# Matching a wanted density of states near the Fermi level within a set of films that contain molybdenum

Among 9 films that contain molybdenum, a crystal with a density of states near the Fermi level of 1.161 states/eV per atom, within 0.020 states/eV per atom, is sought. The candidates are calculated individually with r2SCAN in VASP. The table below lists the mean nearest-neighbour distance of each candidate, taken from previous calculations.

| candidate | crystal structure | film | mean nearest-neighbour distance (Å) |
|---|---|---|---|
| TiMo2S4(010) | C2/m | 6.3 Å | 2.341 |
| Ti2VMoN2(100) | Imm2 | 4.0 Å | 1.977 |
| WMoN2(11-20) | P-6m2 | 8.5 Å | 2.114 |
| W5Mo(010) | Cmmm | 4.5 Å | 2.604 |
| TaMoCN(11-20) | P-6m2 | 5.8 Å | 2.045 |
| TiMo(010) | Cmmm | 11.6 Å | 2.667 |
| Ti2WMoC4(010) | C2/m | 4.6 Å | 2.091 |
| TiMoP2(010) | Imm2 | 8.2 Å | 2.411 |
| AlWMo(100) | I4mm | 8.1 Å | 2.615 |

Among films that contain molybdenum, a larger mean nearest-neighbour distance has in earlier results mostly gone together with a higher density of states near the Fermi level. The search makes use of this tendency. The first result, for TiMoP2(010), is 0.593 states/eV per atom. The last value being too low, TiMo(010) follows, with a larger mean nearest-neighbour distance of 2.667 Å. It returns 1.159 states/eV per atom. This candidate satisfies the target within the tolerance, which completes the search after two runs.